The goal is the share of Pd replaced by Pt that brings the Young's modulus of PdSe2 (Pa-3) to 98.1 GPa, with a tolerance of 2.0 GPa. The runs use PBEsol in the unnamed code. For this question, the workflow performs runs at 25, 50, 75 and 100 % and at no intermediate setting.

A first run at 100 % returns 104.1 GPa. The first run uses a setting at the end of the available range and gives a value that is too high. Only settings on one side remain, so the next run uses 50 %, which gives 81.0 GPa. The next run goes to 75 %, inside the interval from 50 % to 100 % that contains the target. It returns 94.7 GPa. Both neighbouring settings, 75 % and 100 %, miss the tolerance, although their results lie on either side of the target of 98.1 GPa. Of the two, 75 % is closer, with 94.7 GPa. A linear estimate puts the target at about 84 %.